**Selecting from zinc-doped crystals by maximum gap near the Fermi level**

We look among 11 zinc-doped crystals for one with a maximum gap near the Fermi level of 0.568 eV, within 0.100 eV. The maximum gap near the Fermi level is calculated for one candidate at a time, with r2SCAN+rVV10 in the unnamed code. For each candidate, the change in volume per atom is known from earlier calculations. The values are as follows.

| candidate | crystal structure | defect | change in volume (%) |
|---|---|---|---|
| BaSi2 | Pnma | Zn-doped, cell of 48 atoms | −0.044 |
| Ga3InN4 | P6_3mc | Zn-doped, cell of 32 atoms | 0.261 |
| MgGa2O4 | Imma | Zn-doped, cell of 56 atoms | 0.512 |
| AgInTe2 | I-42d | Zn-doped, cell of 32 atoms | −1.850 |
| GaCd2AgTe4 | I-42m | Zn-doped, cell of 32 atoms | −0.454 |
| Ga6P5N | Cm | Zn-doped, cell of 36 atoms | −0.259 |
| PbTe | rock salt | Zn-doped, cell of 32 atoms | 0.012 |
| Al6Ge5 | R-3c | Zn-doped, cell of 44 atoms | −0.218 |
| GaAlAs2 | Cm | Zn-doped, cell of 36 atoms | −0.138 |
| CdAg2SiS4 | Pmn2_1 | Zn-doped, cell of 32 atoms | −1.794 |
| GaBO3 | R-3c | Zn-doped, cell of 40 atoms | 2.830 |

In earlier results for zinc-doped crystals, a larger maximum gap near the Fermi level mostly comes with a larger change in volume per atom. Candidates are chosen with this in mind.

For Zn-doped MgGa2O4, the first candidate, the maximum gap near the Fermi level is 3.301 eV.

Too high, so a crystal with a smaller change in volume per atom is tried: Zn-doped AgInTe2, at −1.850 %, which gives 0.633 eV.

It meets the target within the tolerance. The search ends after two runs.